**Controlling the mean nearest-neighbour distance of CrW3C2N2 (Fmm2) with the biaxial strain in the (001) plane**

To find the biaxial strain in the (001) plane at which CrW3C2N2 (Fmm2) has a mean nearest-neighbour distance of 2.165 Å (within 0.003 Å), I ran PBE calculations in CP2K. The set of possible settings is fixed: -2.4, -1.2, 0, +1.2 and +2.4 %.

Starting at 0 %, the result is 2.143 Å. So far the value is too low. The next setting follows from the fact that stretching a crystal usually moves its atoms apart, which points to +1.2 %. Its result is 2.158 Å. Still short of the target, though moving the right way. A run further on at +2.4 % gives 2.167 Å. That is within the tolerance, so the search stops here. An interpolation between the runs puts the exact value of 2.165 Å at roughly +2.13 %.